On the biaxial strain in the (001) plane required for a prescribed density of La3InN (Pm-3m)

Calculations with PBEsol in VASP 6.6.1 are used to find the biaxial strain in the (001) plane at which the density of La3InN (Pm-3m) is 6.987 g/cm³, within 0.020 g/cm³. The available runs are restricted to 0, +1.5, +3 and +4.5 %, and no intermediate settings can be computed.

The initial run is made at +4.5 % and yields 6.528 g/cm³. The current value is too low. It is known that stretching a crystal usually lowers its density. The search therefore moves to +3 %, which yields 6.673 g/cm³.

A straight line through the last two runs reaches the target at about -0.2 %. The nearest available setting, 0 %, gives 6.977 g/cm³. With this result inside the tolerance, the search ends.